# Screening crystals that contain zirconium by formation energy

The task is to find, among 11 crystals that contain zirconium, a crystal with a formation energy of −1.412 eV/atom, to within 0.100 eV/atom. Each candidate is calculated separately with PBEsol in GPAW 26.7.0.

The table below gives the mean atomic mass of each candidate, which is known in advance.

| candidate | mean atomic mass (u) |
|---|---|
| SrZrSb2 (R-3m) | 106 |
| Zr2SeC (R-3m) | 68 |
| ZrTaSi2 (Pmn2_1) | 82 |
| ZrW3Si2Ge2 (Pmm2) | 106 |
| ZrS2 (fluorite) | 52 |
| BaZrO3 (I4/mcm) | 55 |
| ZrSiO4 (I4_1/a) | 31 |
| Zr4Hf2CS5 (P3m1) | 75 |
| ZrTaZnIr (P4mm) | 132 |
| ZrHfGeSe6 (P3m1) | 91 |
| ZrMnC (I-4m2) | 53 |

Among crystals that contain zirconium, a higher mean atomic mass has mostly gone with a higher formation energy in earlier results. This helps us decide which candidate to try.

We start the search with SrZrSb2 and obtain −0.838 eV/atom. We are above the target, so the next crystal should have a lower mean atomic mass. ZrHfGeSe6 fits, with 91 u, and gives −0.697 eV/atom. For ZrHfGeSe6 the value went the wrong way, although the rule of thumb said otherwise. The mean atomic mass alone does not decide the outcome, and we continue. We are above the target, so the next crystal should have a lower mean atomic mass. Zr4Hf2CS5 fits, with 75 u, and gives −1.430 eV/atom. The result lies within the tolerance, so we have found the crystal we wanted after three runs.